Question: at which biaxial strain in the (0001) plane does the band gap of BN (P6_3/mmc) come to 3.482 eV, within 0.010 eV? I answer it with BLYP calculations in SIESTA 5.4.2. I relaxed all crystal structures with rev-vdW-DF2 before these calculations. Only -1, 0, +1 and +2 % can be computed, so I stay with those.

The first run, at +2 %, gives 3.404 eV. I started at one end of the available settings and the value was too low. Every remaining setting lies on one side. With +1 % the value is 3.487 eV. Done. +1 % gives 3.487 eV, close enough to 3.482 eV. An interpolation between runs puts 3.482 eV at about +1.06 %.